We want to know the share of Sn replaced by Al for which the lattice parameter c of SiSn (R-3m) comes to 21.3914 Å within 0.0080 Å. Calculations with PET-MAD-S 1.6, carried out in UPET, will tell us. The set of possible settings is fixed: runs can be made at 0, 7.14, 12.5 and 25 %, but not at any other value.

We begin with a run at 7.14 %, which gives 21.4419 Å.

This is too high, and from a single run we cannot tell which way to go, so we make a second run at 0 %. It gives 21.3950 Å.

The result is within the accepted tolerance, so we can stop.